Which share of In replaced by Al gives In4As3P (Pm) a band gap of 0.87 eV, to a tolerance of 0.08 eV? Runs with PBEsol in the unnamed plane-wave code settle the question. Only the settings 0, 25, 50, 75 and 100 % may be used for the runs.

Starting at 75 %, one obtains 1.26 eV. With the value too high and only one run available, the direction is unknown, and a second run at 100 % returns 1.56 eV. The straight line through the two most recent results meets the target at about 43 %. The nearest possible setting is 50 %, and it gives 0.88 eV. This falls within the tolerance of the target, so the search ends.

The runs described above are listed below in the order in which they were carried out.

| share replaced (%) | band gap (eV) |
|---|---|
| 75 | 1.26 |
| 100 | 1.56 |
| 50 | 0.88 |